Among 11 crystals of three elements, a crystal with a transverse speed of sound of 1.79 km/s (tolerance 0.08 km/s) is sought. Candidates are calculated one after the other with PBEsol using the unnamed code.

Earlier calculations have given the volume per atom for every candidate. These values are collected below.

```
candidate  structure  volume per atom (Å³)
CuIrW2          Pmm2                14.189
TaGaO4      I4_1/amd                11.017
PdRuSi2       P4/mmm                13.065
Ti2NiW        P4/mmm                14.391
InAg6Sn        P-6m2                17.956
W4Si3Ge5        Imm2                14.325
NbV2Si6         C222                13.152
CoNiPt4       P4/mmm                13.627
SrCu2S2       I4/mmm                17.144
In2SeS        P4/nmm                23.171
GaInTe5          I-4                31.694
```

For crystals of three elements, a lower transverse speed of sound has mostly been found together with a larger volume per atom in earlier results, and candidates are chosen on this basis.

Starting with PdRuSi2, the result is 2.63 km/s. Too high a value calls for a larger volume per atom, and InAg6Sn, with 17.956 Å³, is calculated next, yielding 1.76 km/s. This crystal is accordingly taken as the one that was looked for, and no further crystals are examined.